WPCl (single layer): minimum optical phonon frequency against biaxial strain in its plane

We look for the biaxial strain in its plane at which WPCl (single layer) has a minimum optical phonon frequency of 219 cm⁻¹. A deviation of up to 1 cm⁻¹ is accepted. Each run is a PBEsol calculation with VASP 6.6.1. The list of possible settings is fixed: 0, +1, +2 and +4 %. Runs at other settings are not possible.

At 0 %, the first calculation gives 221 cm⁻¹. Run one sat at the edge of the available settings. The value it gave was too high. So the search can only move one way from here. Next up is +1 %, which gives 218 cm⁻¹. This matches 219 cm⁻¹ within the tolerance. No further runs are needed. If exactly 219 cm⁻¹ is needed, interpolation points to about +0.67 %.